**Worked solution: matching the volume per atom of WSe2 (P6_3/mmc) by choice of biaxial strain in the (0001) plane**

Here I determine the biaxial strain in the (0001) plane at which WSe2 (P6_3/mmc) reaches a volume per atom of 19.27 Å³, within 0.06 Å³, by calculation with GFN1-xTB in tblite. Runs are only possible at 0, +1.2, +2.4 and +3.6 %.

The first run, at 0 %, gives 18.85 Å³.

So far the value is too low. From physics, stretching a crystal usually gives it more volume. I therefore continue with +2.4 %, and the result is 19.62 Å³.

The straight line through the last two runs crosses the target at about +1.3 %. I therefore calculate at +1.2 %, the nearest setting, which yields 19.23 Å³.

That is close enough to the target of 19.27 Å³, and I stop.

Here is the full list of runs, kept in the order I ran them.

| strain (%) | volume per atom (Å³) |
|---|---|
| 0 | 18.85 |
| 2.4 | 19.62 |
| 1.2 | 19.23 |